Finding the strain along a shortest lattice vector under uniaxial stress that gives In6TeS5 (single layer) the wanted minimum direct gap

This entry tracks the search for the strain along a shortest lattice vector under uniaxial stress that brings the minimum direct gap of In6TeS5 (single layer) to 2.400 eV, within 0.009 eV, using r2SCAN+rVV10 calculations in VASP 6.6.1. These calculations start from structures that were relaxed with PBEsol beforehand. We only have calculations at -1.5, -0.75, 0, +0.75 and +1.5 %, so those are the settings to choose from.

We start at 0 %, which gives 2.456 eV.

That is too high, and one run doesn't show which way to go, so a second run follows at +1.5 %. It gives 2.349 eV.

A straight line through the last two runs reaches the target at about +0.79 %. The nearest available setting is +0.75 %, which gives 2.404 eV.

This lands within the tolerance around the target of 2.400 eV, so no further runs are needed.